**Finding the biaxial strain in the (010) plane that gives HfO2 (Pca2_1) a chosen density**

The question here is at which biaxial strain in the (010) plane the density of HfO2 (Pca2_1) reaches 10.301 g/cm³, to within 0.020 g/cm³. We answer it with WC calculations in SIESTA 5.4.2. Runs were not possible at arbitrary settings. We could use 0, +0.8, +1.6 and +2.4 % and no others.

A first run at 0 % returns 10.617 g/cm³. The result so far is too high. Since stretching a crystal usually lowers its density, the next setting should lie on the side that corrects this, so we ran +1.6 %, which gave 10.400 g/cm³.

From a linear estimate based on the last two runs, about +2.33 % should reach the target. The closest setting available is +2.4 %, giving 10.291 g/cm³. That is close enough to the target of 10.301 g/cm³, and no further runs were needed. In total the search took three runs.